### Electron affinity across films with (111) faces: search for a target value

Which of 10 films with (111) faces has an electron affinity of 3.75 eV, within 0.10 eV? The electron affinity is calculated with r2SCAN in GPAW 26.7.0, one candidate at a time. Before the calculations, each structure was relaxed with PBEsol. The band gap of each candidate is known from earlier calculations, as listed below.

```
candidate      crystal structure                               film  band gap (eV)
Si4Br(111)                     –  13 Å, H-capped, Br at the surface            1.0
Li2O(111)           antifluorite                             10.6 Å            3.4
Li3As(111)            Cu3Au type                              4.5 Å            0.2
Cs2HfCl6(111)              Fm-3m                             11.9 Å            4.8
Ge(111)                  diamond                    9.9 Å, H-capped            0.8
Mg2Sn(111)          antifluorite                             15.6 Å            0.5
PbF2(111)               fluorite                              6.8 Å            4.8
Li8Ag2O5(111)                  –            13 Å, Ag at the surface            0.3
Si(111)                  diamond                   15.7 Å, H-capped            1.1
Si4Cl(111)                     –  13 Å, H-capped, Cl at the surface            1.1
```

Earlier results for films with (111) faces show that those with a larger band gap mostly have a smaller electron affinity. This guides the choice.

The first candidate is Cs2HfCl6(111), and its electron affinity comes out as 2.43 eV. With the value too low, Si(111) is tried next for its smaller band gap of 1.1 eV. Result: 3.79 eV. With a result matching 3.75 eV, this crystal is the one looked for. It took two runs.